We seek the biaxial strain in the (111) plane at which the minimum direct gap of Ge3N4 (Fd-3m) equals 1.986 eV to within 0.020 eV. The calculations use LDA as implemented in VASP 6.6.1. Runs are limited to -1, 0, +1 and +2 %, and no intermediate settings are available.

We begin at -1 %, which gives 2.172 eV. At the extreme setting used first, the value was too high. Settings on one side are therefore the only ones left, and 0 % was tried next. It gave 2.164 eV. The last step went the right way but not far enough, so the next run is at +1 %, further on. It gives 1.989 eV. The result is within the tolerance of the target value, so no further runs are needed.